## Finding the biaxial strain in the (0001) plane that gives MgZnO2 (R3m) a chosen volume per atom

Calculations with r2SCAN in the unnamed code are used to find the biaxial strain in the (0001) plane at which the volume per atom of MgZnO2 (R3m) comes to 11.972 Å³, within 0.030 Å³. Only the settings -1.2, 0, +1.2 and +2.4 % are available for runs.

At 0 %, the first run yields 11.810 Å³. Here the value is too low, and stretching a crystal usually gives it more volume. This points to +2.4 % as the next setting, which yields 12.173 Å³.

A straight line through the last two runs reaches the target at about +1.1 %. The nearest available setting is +1.2 %, which gives 11.991 Å³. The result lies within the tolerance, and the search stops here.